Finding the biaxial strain in the (001) plane that gives GaIn3P4 (P-43m) a chosen volume per atom

Calculations with PBEsol, run in VASP 6.6.1, can tell us at which biaxial strain in the (001) plane the volume per atom of GaIn3P4 (P-43m) comes to 23.261 Å³, within a tolerance of 0.040 Å³. The calculations can only be carried out at a fixed set of settings, namely -3, -2, -1 and 0 %.

Starting at 0 %, the calculation returns 23.977 Å³.
The value so far is too high. Since stretching a crystal usually gives it more volume, the next setting to try is -1 %, on the side this points to. It gives 23.749 Å³.
Following a straight line through the latest two runs leads to roughly -3.1 %. At -3 %, the closest setting, the value is 23.269 Å³.
This result is within the tolerance, which brings the search to an end.